We look for the biaxial strain in the (0001) plane at which GaInAsP (R3m) has a density of 4.796 g/cm³, within 0.010 g/cm³. All runs use r2SCAN in VASP. The available settings are limited to 0, +1.2, +2.4 and +3.6 %.

We start at 0 % and obtain 4.968 g/cm³. The value so far is too high. Since stretching a crystal usually lowers its density, the next run used +2.4 %, which gave 4.792 g/cm³. This is close enough to the target, and the search ends after two runs.